**Finding a target Debye temperature among crystals of three elements**

Among 11 crystals of three elements, we look for one whose Debye temperature equals 313.0 K within 10.0 K. MACE calculates the Debye temperature at the MACE-MPA-0 level for one candidate at a time.

For each candidate, the volume per atom is known from earlier calculations and appears in the following table.

| candidate | volume per atom (Å³) |
|---|---|
| Ti2CuW2 (Cm) | 15.39 |
| Ti2AlGa (P4/mmm) | 15.91 |
| ZrHfB2 (P4/mmm) | 14.58 |
| Mg4Ta2O9 (P3c1) | 11.20 |
| FeNi4Pd (P-3m1) | 12.07 |
| Pd4SeS7 (R3) | 17.81 |
| Pt4SbP7 (R3) | 16.82 |
| Mg5ZnSe6 (Cmmm) | 20.60 |
| CoCuRu (I4mm) | 12.26 |
| YNbO4 (P2_1/c) | 13.63 |
| Ni2AgAu (P2/m) | 14.60 |

The choice draws on earlier results for crystals of three elements: where the volume per atom is larger, the Debye temperature is mostly lower.

1. Starting with FeNi4Pd, we obtain 427.4 K.
2. Too high. The next choice is Ti2CuW2, with a larger volume per atom of 15.39 Å³, and it returns 311.4 K.

That result matches the target within the tolerance, and this crystal is the one the search looks for.